# Which of the crystals of three elements has the wanted mean nearest-neighbour distance

The question is which of 10 crystals of three elements has a mean nearest-neighbour distance of 2.53 Å, within 0.03 Å. The mean nearest-neighbour distance is calculated for one candidate at a time, with PBEsol in VASP.

For every candidate, the mean atomic mass is known beforehand. The following table gives it.

| candidate | structure | mean atomic mass (u) |
|---|---|---|
| TaHO3 | R-3c | 46 |
| GaInS3 | R-3 | 56 |
| Fe3Co2Ni7 | Pmm2 | 58 |
| CsCdBr3 | cubic perovskite | 97 |
| MgNiCu | P3m1 | 49 |
| K3SeF | Pm-3m | 43 |
| TiWSi2 | Pmn2_1 | 72 |
| HgPbTe2 | R-3m | 166 |
| CaAu2Si2 | I4/mmm | 98 |
| HfNbO4 | R-3m | 56 |

Among crystals of three elements, a higher mean atomic mass mostly goes with a larger mean nearest-neighbour distance. Earlier results show this. We use it to choose the next candidate.

First, HgPbTe2 is calculated. Its mean nearest-neighbour distance is 3.08 Å. The value lies above the target. So the next candidate should have a lower mean atomic mass. We take CaAu2Si2, whose mean atomic mass is 98 u. The result is 2.59 Å. By a straight line through the last two results, the target lies near a mean atomic mass of 90 u. We take CsCdBr3, whose mean atomic mass of 97 u is closest among those left. It gives 2.97 Å. The result for CsCdBr3 moved away from the target. This goes against the rule of thumb. So the mean atomic mass is not all that counts. The search goes on. Since the result is too high, the next candidate has a lower mean atomic mass. It is Fe3Co2Ni7, whose mean atomic mass is 58 u. The calculation gives 2.45 Å. Since the result is too low, the next candidate has a higher mean atomic mass. It is TiWSi2, whose mean atomic mass is 72 u. The calculation gives 2.50 Å. The value meets the target of 2.53 Å. The search ends with this crystal.